Finding the pressure that gives Hf2Sn2Pb3C3 (R3m) a set lattice parameter c

The pressure is sought at which the lattice parameter c of Hf2Sn2Pb3C3 (R3m) comes to 58.519 Å (tolerance 0.040 Å). Method: LDA in the unnamed code. The calculations can be run at 0, 2, 4 and 6 GPa and at no other setting.

At 0 GPa: 59.048 Å. Value too high. Since pressure usually shortens the lattice parameters, next: 4 GPa, giving 58.529 Å. The result is close enough to 58.519 Å, so the search is complete after two runs.